Goal: a mean nearest-neighbour distance of 2.78 Å for Pd3Sn (Cu3Au type), within 0.01 Å, by tuning the biaxial strain in the (001) plane. Calculations: r2SCAN in VASP 6.6.1. My runs have to be done at one of -3, -2, -1 and 0 %.

First setting tried: -3 %. Result: 2.75 Å.

So far the result is too low. I know that stretching a crystal usually moves its atoms apart, so the next setting to try was -2 %. It gave 2.78 Å. Close enough to 2.78 Å. Search done.